**Search for a target volume per atom among crystals that contain indium**

This search aims to identify, among 14 crystals that contain indium, one whose volume per atom equals 23.144 Å³ within 0.600 Å³. The volume per atom of each candidate is computed individually with HSE06 in VASP 6.6.1.

The candidates are listed below together with their mean atomic mass, which is known in advance.

```
candidate       structure  mean atomic mass (u)
CuInS2              I-42d                  60.6
Li2ScInS4          P222_1                  37.7
MgInSb       half-Heusler                  87.0
In2Cu2Te3S             C2                  96.4
MgZrInIr            F-43m                 105.6
Al3Ga2InAs6          P3m1                  65.4
YSc2InN4             P4mm                  43.7
YAlIn2N4             Cmmm                  50.2
Na2InH4ClO4        P4/nmm                  22.0
ZnIn2SnP4           I-42m                  67.2
AlGa2InAs4           Amm2                  72.6
GaInAsP             I-4m2                  72.6
InAgO2               R-3m                  63.7
Mg2InAgSe4          I-42m                  73.4
```

Among crystals that contain indium, earlier results indicate that a higher mean atomic mass mostly goes with a larger volume per atom. The search uses this as a guide.

Beginning with YAlIn2N4, the calculation yields a volume per atom of 11.889 Å³.

This is below the target, so a crystal with a higher mean atomic mass is taken next. The choice is In2Cu2Te3S, whose mean atomic mass is 96.4 u, and it gives 27.956 Å³.

Joining the last two results by a straight line places the target near a mean atomic mass of 82.6 u. Among the candidates left, MgInSb (87.0 u) is the closest, and its calculation yields 29.360 Å³.

The result for MgInSb departs from the expected trend and lies further from the target. This indicates that the mean atomic mass alone does not govern the outcome. The search proceeds nonetheless. Since the value exceeds the target, the next candidate should have a lower mean atomic mass. The calculation for InAgO2, whose mean atomic mass is 63.7 u, gives 14.860 Å³.

A straight line through the last two results puts the target at a mean atomic mass of about 77.0 u. Of the remaining candidates, Mg2InAgSe4 comes closest (73.4 u), and it gives 27.203 Å³.

As the value is too high, a candidate with a lower mean atomic mass is selected, namely Al3Ga2InAs6, with 65.4 u. Its result is 23.708 Å³.

This crystal is therefore the one sought, and the search ends here.